# Finding the strain along [010] under uniaxial stress that gives MgSn5O6 (Cm) a chosen band gap

At which strain along [010] under uniaxial stress does the band gap of MgSn5O6 (Cm) come to 1.207 eV, within 0.005 eV? We answer this with PBE calculations in GPAW. The available settings are 0, +0.8, +1.6 and +2.4 %. No others can be used.

A run at 0 % comes first. It returns 1.175 eV. An extreme setting was tried first. The value there is too low. Only one direction is left open. Setting +1.6 % is run next. It yields 1.244 eV.

A straight line through the last two runs reaches the target at about +0.74 %. The nearest available setting is +0.8 %. It gives 1.210 eV. The result is close enough to 1.207 eV. No further run is needed.